The task: find the biaxial strain in the (0001) plane that gives SiGe (R-3m) a mean nearest-neighbour distance of 2.3841 Å, within 0.0010 Å. We use Tersoff in LAMMPS 22 Jul 2025. The available runs use -0.75, 0, +0.75 and +1.5 %, and nothing lies in between.

The first run, at 0 %, gives 2.3907 Å. At this point the value is too high. The next run uses −0.75 %, because stretching a crystal usually moves its atoms apart, and it gives 2.3839 Å. The result falls within the tolerance, which completes the search. The runs suggest, by interpolation, that exactly 2.3841 Å lies at about −0.728 %.